Screening films with (010) faces for a specified ionisation energy

Task: search 14 films with (010) faces for an ionisation energy of 7.031 eV within 0.100 eV, running PBEsol in VASP for one candidate at a time.

Below, band gap for each candidate, taken from earlier calculations.

```
candidate        crystal structure                     film  band gap (eV)
Ga3Sb2P(010)                  Imm2                   18.7 Å          0.226
Ga2In3AsP4(010)               Imm2                    4.1 Å          1.236
GaCuSeS(010)                    Cc                   15.4 Å          0.915
CsGaSe3(010)                P2_1/c                    6.4 Å          2.012
ZnCd3Ge4N8(010)                  –  14 Å, Zn at the surface          1.057
SiO2(010)                       Cc                   13.1 Å          1.607
NaLiSb2Se4(010)                 Cm                   14.3 Å          0.331
ZrGeO4(010)                 P2_1/c                    4.7 Å          2.881
Na2CdCl4(010)                 Pbam                   11.8 Å          3.824
Na2In3AgS6(010)               C2/m                   11.3 Å          1.869
TaNbO5(010)                 P2_1/m                    7.7 Å          2.393
BaPCl(010)                      Cc                    4.7 Å          1.164
InAlN2(010)                     Cm                    5.0 Å          0.804
AgPS3(010)                    C2/m                   10.1 Å          1.454
```

Earlier results for films with (010) faces show that a larger band gap mostly goes with a higher ionisation energy. This guides the choice.

We start with CsGaSe3(010): 4.342 eV.

Too low, so the next pick has a larger band gap: Na2CdCl4(010), 3.824 eV, giving 7.053 eV.

Na2CdCl4(010) gives 7.053 eV, close enough to 7.031 eV. Two runs were needed.